Finding the biaxial strain in the (110) plane that gives NbP (I4_1md) the wanted volume per atom

The goal is a volume per atom of 15.634 Å³ for NbP (I4_1md), with a tolerance of 0.040 Å³, and the setting we vary is the biaxial strain in the (110) plane. Each run is a PET-OMat-S calculation in UPET 0.3.1. We can only run the calculation at a fixed set of settings, namely -3, -2, -1 and 0 %.

Our first setting is 0 %, and it gives 16.160 Å³.

The value so far is too high. We know that stretching a crystal usually gives it more volume, so the next setting should lie on the side that corrects this. That points to -2 %, which gives 15.656 Å³. That meets the target of 15.634 Å³ within the tolerance. The search took two runs in total.